**Finding a crystal with a given minimum direct gap among crystals that contain lutetium**

Which of 10 crystals that contain lutetium has a minimum direct gap of 1.540 eV, within 0.200 eV? To answer this, HSE06@PBE calculations are run in GPAW on one candidate after another. Structural relaxation had been carried out with PBEsol before the properties were calculated.

Each candidate's mean atomic mass is known from the outset and is listed below.

<table>
<tr><th>candidate</th><th>structure</th><th>mean atomic mass (u)</th></tr>
<tr><td>LaLuO3</td><td>R-3c</td><td>72.38</td></tr>
<tr><td>LuPO4</td><td>P6_422</td><td>44.99</td></tr>
<tr><td>LaLuMgO4</td><td>I4mm</td><td>57.45</td></tr>
<tr><td>CsLuS2</td><td>P6_3/mmc</td><td>93.00</td></tr>
<tr><td>LuGaO3</td><td>P6_3/mmc</td><td>58.54</td></tr>
<tr><td>Lu2MgS4</td><td>I-42d</td><td>71.78</td></tr>
<tr><td>LuNbO4</td><td>P-4m2</td><td>55.31</td></tr>
<tr><td>LuTeF</td><td>R-3m</td><td>107.19</td></tr>
<tr><td>LiLuF4</td><td>P2/c</td><td>42.98</td></tr>
<tr><td>LuAgS2</td><td>I4_1/amd</td><td>86.74</td></tr>
</table>

For crystals that contain lutetium, it is known from earlier results that the mean atomic mass and the minimum direct gap mostly move in opposite directions: those with a higher mean atomic mass tend to have a smaller minimum direct gap. This served as a guide in choosing.

For Lu2MgS4, the first candidate, the minimum direct gap is 3.435 eV.

This is too high, so a crystal with a higher mean atomic mass is tried next: CsLuS2, whose mean atomic mass is 93.00 u. It gives 3.899 eV.

The result for CsLuS2 moved away from the target, contrary to the rule of thumb, which shows that the mean atomic mass is not the only factor. The search nevertheless continues. Since the result lies above the target, the next candidate should have a higher mean atomic mass. This is LuTeF, with 107.19 u, and its calculation gives 1.579 eV.

This crystal therefore meets the target of 1.540 eV, and no further candidates need to be examined.